There are 12 crystals that contain magnesium to choose from. We want a bulk modulus of 158.11 GPa, with a tolerance of 5.00 GPa. GPAW computes one candidate at a time with PBE.

The table gives the formation energy for each candidate. These values come from earlier calculations.

```
candidate	structure	formation energy (eV/atom)
Mg2ZnCdS4	P3m1	-1.0750
MgRh	CsCl type	-0.4464
MgMnSe2	P-4m2	-0.8381
MgTiSe3	R-3	-1.0836
MgAuSn	half-Heusler	-0.4574
Mg8Si3Ge	Pm-3m	-0.1886
SrMg2Bi2	P-3m1	-0.6032
LuMg	CsCl type	-0.0382
MgZnSe2	P3m1	-0.9726
YMg	CsCl type	-0.1102
MgTiO3	R3c	-2.9175
Mg3ZnO4	Pm-3m	-2.3373
```

The choice rests on earlier results for crystals that contain magnesium. There, a higher formation energy mostly comes with a lower bulk modulus. MgTiSe3 is calculated first. Its bulk modulus is 58.75 GPa. The value falls short of the target. We pick a lower formation energy. MgTiO3 has -2.9175 eV/atom and yields 156.27 GPa. This crystal fits. The search is complete after two runs.